# Screening crystals that contain magnesium for a chosen minimum direct gap

The task is to find which of 11 crystals that contain magnesium has a minimum direct gap of 5.1 eV, within 0.2 eV. The minimum direct gap is calculated for one candidate at a time, with HSE06@PBE in GPAW. These calculations start from structures relaxed with PBE.

The mean atomic mass is known for all candidates. The table lists it.

```
candidate       structure  mean atomic mass (u)
MgZnO2              P-4m2                 30.42
MgS                P6_3mc                 28.18
RbKMg2F6            Fm-3m                 28.72
BaSr2MgSn2O8        P-3m1                 50.16
MgO           zinc blende                 20.15
MgZrO3                 Cm                 32.71
MgZnO2               C2/m                 30.42
Mg2Zn4Se5S           P3m1                 61.42
MgSiO3                R32                 20.08
MgNb2Pb3O9          P-3m1                 65.05
MgCd2Se3           P6_3mc                 81.01
```

Within crystals that contain magnesium, the minimum direct gap is mostly smaller where the mean atomic mass is higher. This rule from earlier results directs the search. BaSr2MgSn2O8 is calculated first. It gives 3.8 eV. The value is below the target. The next candidate should have a lower mean atomic mass. MgZrO3 has 32.71 u, and it gives 5.0 eV. The tolerance is met. The search ends after two runs.